CsF (rock salt): the pressure that gives a chosen band gap

At which pressure does the band gap of CsF (rock salt) reach 6.02 eV, within 0.01 eV? Calculations with r2SCAN+rVV10 in VASP answer this. Calculations can be done at 0, 1, 2, 3 and 4 GPa and at no other setting.

A first calculation at 4 GPa yields 5.87 eV.
A value that is too low at the outermost setting leaves a single direction open. The search therefore continues with 3 GPa and obtains 5.92 eV.
A straight line through the two latest results crosses the target near 1.0 GPa. The closest available setting is 1 GPa, and it yields 6.02 eV.
This is within the tolerance, and the search ends.